To find the pressure at which GaAl3N4 (P-43m) has an isotopically pure lattice thermal conductivity at 300 K of 152.96 W/(m K) (within 3.00 W/(m K)), I ran PBEsol calculations in VASP 6.6.1. We can run the calculations at 0, 5, 10 and 20 GPa and at no other setting.

I started at 20 GPa, which gives 177.76 W/(m K). The opening run was at the limit of the settings and gave too high a value. All other settings are therefore on the same side, and 5 GPa came next. It returned 139.23 W/(m K).

Drawing a straight line through the last two results gives roughly 10.3 GPa. The next run is at 10 GPa, the nearest available setting, and gives 154.71 W/(m K). The value is acceptably close to 152.96 W/(m K), so no further runs are needed.